The band gap across crystals of space group C2 that contain arsenic and the search for a target value

Among 8 crystals of space group C2 that contain arsenic, we look for a band gap of 0.96 eV, allowing a tolerance of 0.02 eV. The band gap is computed with HSE06 in VASP, one candidate at a time.

The table below lists the formation energy of the candidates, as obtained in earlier calculations.

| candidate | formation energy (eV/atom) |
|---|---|
| ZnSiSbAs | -0.13 |
| Cd2Si2Sb3As | -0.04 |
| Mg2Ge2SbAs2P | -0.29 |
| Al8Ga2Sb5AsP4 | -0.40 |
| Al8Ga2SbAs5P4 | -0.58 |
| Al4GaSb2AsP2 | -0.44 |
| Zn4Ge2SnPbAs8 | -0.22 |
| Mg2Ge2Sb3As | -0.18 |

Among crystals of space group C2 that contain arsenic, a higher formation energy has mostly gone together with a smaller band gap in earlier results, and the choice of candidates is guided by this. The search begins with Mg2Ge2SbAs2P. Its band gap is 1.46 eV. Since the result is too high, the next candidate should have a higher formation energy. We choose Cd2Si2Sb3As, with -0.04 eV/atom, and obtain 0.95 eV. The search thus ends with this crystal, which meets the target within the tolerance.